Using UPET 0.3.1 with PET-OMAD-S, I determine at which strain along [11-20] under uniaxial stress the density of WMoN2 (P3m1) is 12.74 g/cm³, to within 0.01 g/cm³. The protocol allows runs at 0, +1.2, +2.4 and +3.6 % and at no other settings.

At 0 %, the first calculation yields 12.87 g/cm³. The last run left the value too high. Given that stretching a crystal usually lowers its density, the next setting should be +2.4 %. With it I get 12.73 g/cm³. With 12.73 g/cm³ at +2.4 %, the target of 12.74 g/cm³ is met. I needed two runs.